## Which of the crystals of space group P3m1 reaches a target bulk modulus

Among 11 crystals of space group P3m1, we look for one with a bulk modulus of 11.63 GPa, within 2.00 GPa, calculating each candidate separately with SevenNet-l3i5+D3(BJ) in SevenNet.

The volume per atom of each candidate is known from earlier calculations and is listed below.

| candidate | volume per atom (Å³) |
|---|---|
| GaInAs2 | 25.75 |
| Pb2I3Br | 40.38 |
| GaInSb2 | 31.68 |
| Al4TeSeS2 | 24.79 |
| CdHgS2 | 25.72 |
| GaInN2 | 13.59 |
| GaInP2 | 22.78 |
| GeSeS | 20.25 |
| GaAlAs2 | 22.86 |
| Ga3InSe4 | 25.70 |
| Mo4SeS7 | 17.69 |

Among crystals of space group P3m1, a larger volume per atom mostly goes with a lower bulk modulus, according to earlier results. The search uses this to choose the next candidate.

Calculating GeSeS first gives a bulk modulus of 37.41 GPa.

This is too high, so a crystal with a larger volume per atom is tried next: Ga3InSe4, whose volume per atom is 25.70 Å³. It gives 30.86 GPa.

Too high. A larger volume per atom should help, so GaInSb2 (31.68 Å³) comes next and yields 39.78 GPa.

Contrary to the rule of thumb, GaInSb2 took the value further from the target. The volume per atom is clearly not all that counts, and the search continues. Since the value is too high, we turn to Pb2I3Br, with a larger volume per atom of 40.38 Å³. The result is 12.72 GPa.

This crystal meets the target within the tolerance, which ends the search after four runs.